We calculate the ionisation energy of 15 films with (110) faces one after another, with PBE0@PBE in GPAW, until one lands within 0.200 eV of 7.852 eV. The crystal structures come from an earlier relaxation with r2SCAN. Each candidate already has a calculated band gap. The values are these:

| candidate | crystal structure | film | band gap (eV) |
|---|---|---|---|
| ZnF2(110) | rutile | 10.2 Å | 6.413 |
| ZnS(110) | zinc blende | 9.5 Å | 4.287 |
| AlAs(110) | zinc blende | 6.0 Å | 1.643 |
| BN(110) | zinc blende | 5.1 Å | 4.743 |
| RbBr(110) | rock salt | 14.9 Å | 5.622 |
| Cs2PtF6(110) | Fm-3m | 12.7 Å | 5.384 |
| HfSnS4(110) | Imma | 5.1 Å | 2.954 |
| KCl(110) | CsCl type | 10.6 Å | 6.246 |
| SnC(110) | zinc blende | 8.9 Å, H-capped | 3.167 |
| SrTe(110) | rock salt | 11.9 Å | 2.921 |
| CaSe(110) | rock salt | 6.2 Å | 2.886 |
| ZnO(110) | zinc blende | 6.4 Å | 3.760 |
| Ga2SeS(110) | Pmn2_1 | 10.4 Å | 2.897 |
| Al2InN3(110) | Cmc2_1 | 4.9 Å | 2.802 |
| HfSnO4(110) | I4_1md | 9.7 Å | 4.861 |

Earlier results on films with (110) faces guide the selection. Where the band gap is larger, the ionisation energy is mostly higher as well. For Al2InN3(110), the first candidate, the calculation gives 6.184 eV. Since the value is too low, we choose ZnS(110), whose band gap is larger at 4.287 eV. Its result is 7.230 eV. The linear estimate from the last two results is a band gap of about 5.170 eV. The nearest remaining candidate is Cs2PtF6(110), at 5.384 eV, which gives 8.490 eV. A straight line through the last two results puts the target at a band gap of about 4.829 eV. Of the remaining candidates, HfSnO4(110) comes closest (4.861 eV) and gives 9.458 eV. The result for HfSnO4(110) moves away from the target, against the rule of thumb, so the band gap does not decide everything. Since the value is too high, we choose BN(110), whose band gap is smaller at 4.743 eV. Its result is 7.767 eV. This crystal meets the target of 7.852 eV. The search ends after five runs.